This section looks for the share of Si replaced by Ge at which the lattice parameter a of Si (diamond) comes to 5.449 Å (to within 0.010 Å). The calculations use LDA in SIESTA. Only the settings 0, 12.5, 50, 87.5 and 100 % are available for calculation.

Starting at 87.5 %, we obtain 5.629 Å. The value is too high. A single run cannot tell us in which direction to move, so we try 50 % next, which gives 5.525 Å.

Drawing a straight line through the last two results, we expect the target at about 23 %. The nearest setting we can use is 12.5 %. It gives 5.444 Å. This is within the tolerance of the target, and the search is complete.